**Matching a wanted band gap within crystals that contain sulfur**

The aim is to find, among 8 crystals that contain sulfur, a crystal with a band gap of 3.302 eV, accepted within 0.100 eV. Each candidate is calculated separately with MVS, using VASP. The calculations start from structures that were relaxed earlier with HSE06+D3.

The mean atomic mass of each candidate is already known and is listed below.

```
candidate  structure  mean atomic mass (u)
WS2         P6_3/mmc                    83
SnS2          P2_1/c                    61
SnS2          P6_3mc                    61
Bi2S2O        P4/nmm                   100
NbS3             P-1                    47
SiS2          P2_1/c                    31
H4CSN2        Pmc2_1                    10
GeS2          P2_1/c                    46
```

In earlier results for crystals that contain sulfur, the band gap mostly falls as the mean atomic mass rises, so that a higher mean atomic mass goes with a smaller band gap. The candidates are chosen accordingly.

For the first candidate, NbS3, the calculation gives 0.547 eV. Because the value is too low, the search turns to H4CSN2, which has a lower mean atomic mass (10 u). The calculation gives 4.066 eV. The result is above the target. The search therefore moves to a crystal with a higher mean atomic mass, SiS2 (31 u), which gives 3.940 eV. The last result exceeds the target, so GeS2 is calculated next, with a higher mean atomic mass of 46 u. It gives 3.348 eV. That meets the target of 3.302 eV within the tolerance, and the search stops after four runs.